Search over 10 crystals that contain indium for an effective hole mass of 2.52 mₑ, within 0.02 mₑ. Method: LDA. Program: SIESTA 5.4.2. One candidate per run. Relaxation of the structures was done earlier, with r2SCAN.

The table below gives the band gap of every candidate. These values come from earlier calculations.

| candidate | structure | band gap (eV) |
|---|---|---|
| Hf2InPt2Sb | I-42d | 0.9 |
| Sc3InO6 | Cm | 3.4 |
| AlIn5As2P4 | P3m1 | 0.4 |
| Y3AlInN5 | Imm2 | 0.8 |
| ScAl2In3N6 | C2 | 1.7 |
| Al3GaInP5 | R3m | 1.0 |
| Ga4In4AsP7 | Pm | 0.8 |
| Sc3In4BN8 | P3m1 | 0.6 |
| ZnIn4CdSe8 | C2 | 0.9 |
| InAlN2 | Pna2_1 | 1.8 |

The choice follows a trend seen in earlier results for crystals that contain indium. There, a larger band gap mostly means a larger effective hole mass.

InAlN2 is calculated first. It gives 0.53 mₑ. The result is below the target. Sc3InO6 has a larger band gap (3.4 eV) and is tried next. It gives 2.52 mₑ. This is the one that was looked for, with the target of 2.52 mₑ met.